This search examines 13 crystals that contain iodine for a density of 5.07 g/cm³, with a tolerance of 0.10 g/cm³. Each candidate is calculated individually with LDA, using SIESTA. As a basis for the selection, the table lists the previously known mean atomic mass of each candidate.

```
candidate   structure  mean atomic mass (u)
Ti2IBrN2         Pmm2                    55
Cu3AgI4         P-43m                   101
LiTlI2         P4/mmm                   116
Cs2NiAsI         Ima2                   105
NbSbP2I2        P-6m2                    88
MgI2        CdI2 type                    93
CuI         rock salt                    95
MgGeI2O2         Pmm2                    64
MgZnPI           P3m1                    62
Ti5AlI2        I4/mmm                    65
Ca2AsI           P3m1                    70
LiInI4          P-3m1                   105
Ca4SiI2Br2      P-42m                    67
```

For crystals that contain iodine, earlier results indicate that the density is mostly higher where the mean atomic mass is higher. This trend is used to choose the next candidate.

1. For LiTlI2, the first candidate, the density comes out as 6.31 g/cm³.
2. This is too high, so a crystal with a lower mean atomic mass is taken next. The choice is CuI, with a mean atomic mass of 95 u, and it gives 7.30 g/cm³.
3. The value obtained for CuI runs counter to the rule of thumb and lies further from the target. Other influences besides the mean atomic mass are thus at work, and the search goes on. As the result exceeds the target, the next candidate should have a lower mean atomic mass. Ti2IBrN2, at 55 u, is chosen and yields 5.02 g/cm³.

The search among the crystals is therefore complete, with this crystal meeting the target of 5.07 g/cm³.